# Finding the pressure at which GeSnTeS (P4/mmm) reaches a target lattice parameter c

In this protocol the pressure is varied until the lattice parameter c of GeSnTeS (P4/mmm), calculated with SCAN in VASP, matches 5.7536 Å within 0.0080 Å. Within the present set of calculations, the setting can take only the values 0, 2, 4 and 6 GPa, and values in between are not accessible.

We begin at 0 GPa, where the calculation yields 5.8216 Å.
As the current result is too high and pressure usually shortens the lattice parameters, the search continues on the side this indicates, with 2 GPa. That run gives 5.7577 Å.
The target of 5.7536 Å is thus met within the tolerance, which concludes the search.